The aim is to find which of 10 crystals that contain gallium has a minimum direct gap of 0.68 eV within 0.10 eV. Calculations with PW91 in FLEUR MaX-R8.1 treat the candidates one after the other. We relax all crystal structures with PBE before these calculations. The following table gives the known mean atomic mass of each candidate.

| candidate | structure | mean atomic mass (u) |
|---|---|---|
| Al3GaO6 | R3 | 25 |
| Al2GaInP4 | P-4m2 | 45 |
| GaAlP2 | P3m1 | 40 |
| GaAgO2 | P6_3/mmc | 52 |
| Al4GaP5 | I-4m2 | 33 |
| Sc3GaN4 | P-43m | 33 |
| GaBP2 | P-4m2 | 36 |
| GaN | rock salt | 42 |
| GaAl3N4 | P-43m | 26 |
| CaGa2P2 | P6_3/mmc | 48 |

The choice of candidates follows a trend seen in earlier results for crystals that contain gallium. In these, a higher mean atomic mass usually comes with a smaller minimum direct gap.

The search begins with GaN, which yields 2.39 eV. This is too high, so we turn to a crystal with a higher mean atomic mass: CaGa2P2, with a mean atomic mass of 48 u, gives 0.66 eV. The value matches the target of 0.68 eV within the tolerance, so this crystal ends the search after two runs.